Among 9 sheets that contain lead, I looked for one with an ionisation energy of 4.76 eV, give or take 0.06 eV. Each candidate was calculated separately with PBE+D3(BJ) in GPAW. For each candidate, the mean nearest-neighbour distance is already available from earlier calculations:

| candidate | form | mean nearest-neighbour distance (Å) |
|---|---|---|
| PbO | single layer | 2.240 |
| GePbAs2 | 2 layers | 2.583 |
| ZnPbSe2 | 2 layers | 2.592 |
| K2Pb3C3O9F2 | 2 layers | 1.712 |
| PbI2 | turned 180°, I over I | 3.241 |
| TiPbI3Cl3 | single layer | 2.599 |
| TiPbBr6 | single layer | 2.590 |
| CdPbI4 | 2 layers | 3.060 |
| SnPbI6 | 2 layers | 2.944 |

The earlier results for sheets that contain lead point to a trend: a larger mean nearest-neighbour distance mostly goes along with a higher ionisation energy. That's what guides the choice here.

The first calculation is for ZnPbSe2. It gives 5.65 eV.

Too high. Moving to a smaller mean nearest-neighbour distance, the next candidate is PbO (2.240 Å), which gives 4.77 eV.

This crystal fits 4.76 eV, which means the search is over after two runs.